A wanted minimum direct gap within a set of crystals of space group R3m that contain phosphorus

Which of these 12 crystals of space group R3m that contain phosphorus has a minimum direct gap of 1.0 eV, within 0.1 eV? We calculate the minimum direct gap with LDA in VASP, one candidate at a time.

The following table gives the mean nearest-neighbour distance for each candidate, as obtained in earlier calculations.

\begin{tabular}{lr}
\hline
candidate & mean nearest-neighbour distance (Å) \\
\hline
Ga7AsP6 & 2.340 \\
Al3GaAsP3 & 2.360 \\
In7AsP6 & 2.531 \\
Al7AsP6 & 2.361 \\
Ga3In2As3P2 & 2.433 \\
AlIn3As3P & 2.515 \\
Ga4AsP3 & 2.345 \\
Al2Ga3As2P3 & 2.366 \\
In5AsP4 & 2.532 \\
Al2Ga2In3P7 & 2.380 \\
AlGa4In3P8 & 2.372 \\
AlBPN & 1.755 \\
\hline
\end{tabular}

The search is guided by a trend seen in earlier results for crystals of space group R3m that contain phosphorus, where a larger mean nearest-neighbour distance mostly goes with a smaller minimum direct gap.

We start with In5AsP4. Its minimum direct gap is 0.3 eV. Too low. We therefore choose Ga7AsP6, with a smaller mean nearest-neighbour distance of 2.340 Å, and obtain 1.3 eV. The linear estimate gives a mean nearest-neighbour distance of about 2.398 Å. The nearest candidate left is Al2Ga2In3P7, whose mean nearest-neighbour distance is 2.380 Å, and its result is 0.9 eV. This crystal is the one we were looking for, since its result lies within the tolerance of the target.